The question: at which biaxial strain in the (100) plane does the strain normal to the plane of Fe3Ni8Pt (Pmmm) reach 3.6 %, within 0.4 %? Calculations with PBEsol in VASP answer it. Only the settings -3, -1.5, +1.5 and +3 % are open to us.

First run: at +3 %, the result is -3.6 %.

So far the value is too low. We know that a crystal that is stretched in a plane usually gets thinner across it. The search therefore moves to +1.5 %. The result is -1.8 %.

A straight line through the last two runs reaches the target at about -3.0 %. The nearest available setting is -3 %. It gives 3.4 %.

The target was 3.6 %. This result lies within the tolerance, so we stop after three runs.